SiPbC2 (R3m): finding the biaxial strain in the (0001) plane that gives a chosen volume per atom

We want to find the biaxial strain in the (0001) plane at which SiPbC2 (R3m) has a volume per atom of 14.04 Å³, allowing a tolerance of 0.04 Å³. The calculations use PBE in CP2K. We were able to run the calculations at -3, -2, -1 and 0 %, and at no other settings.

A first calculation at 0 % gives a value of 14.28 Å³.

With the value too high, the choice of the next setting follows from the fact that stretching a crystal usually gives it more volume. Accordingly, −1 % is tried next, and it yields 14.04 Å³.

This lies within the tolerance, which completes the search.